In this exercise we ask at which biaxial strain in the (0001) plane the density of ZnCu2SnO4 (P-3m1) reaches 5.692 g/cm³, within 0.008 g/cm³. We answer the question with SevenNet-0 calculations in SevenNet 0.13.0. The set of possible settings is fixed: runs can be made at 0, +0.75, +1.5 and +2.25 %, but not at any other value.

We begin with a run at +1.5 %, which gives 5.592 g/cm³. Our current result is too low, and we know that stretching a crystal usually lowers its density. This tells us which side of the range to search, and the next run, with 0 %, gives 5.696 g/cm³. The result is within the accepted tolerance, so we can stop. For an exact value of 5.692 g/cm³, interpolation between the runs gives a setting of about +0.058 %.